We search for the thickness of a film with (100) faces that brings the surface energy of PtRu (Pmn2_1) to 2.881 J/m² within 0.004 J/m², using PBEsol in VASP 6.6.1. The setup permits calculations at 4.1, 5.4, 6.8 and 8.2 Å and at no other settings.

At 8.2 Å, the first run yields 2.889 J/m². The search opens at the extreme end of the range, and the result there is too high. That leaves settings on one side only. We run 6.8 Å next and obtain 2.880 J/m². The result lies within the tolerance, which ends the search after two runs.